### Biaxial strain in the (0001) plane and the minimum optical phonon frequency of CdS (wurtzite)

At which biaxial strain in the (0001) plane does the minimum optical phonon frequency of CdS (wurtzite) reach 46 cm⁻¹, within 2 cm⁻¹? Calculations with CHGNet 0.3.0+D3(BJ) in the chgnet package answer this question. Runs are restricted to 0, +1, +2 and +3 %, and no intermediate settings can be computed.

Starting at 0 %, the calculation yields 63 cm⁻¹. A value that is too high, from a first run at an extreme setting, leaves settings on one side only. Next in line was +2 %, which gave 38 cm⁻¹. According to a straight line through the last two runs, about +1.4 % should meet the target. The run at +1 %, the closest setting, gives 46 cm⁻¹. The target of 46 cm⁻¹ is met within the tolerance, and no further runs are needed.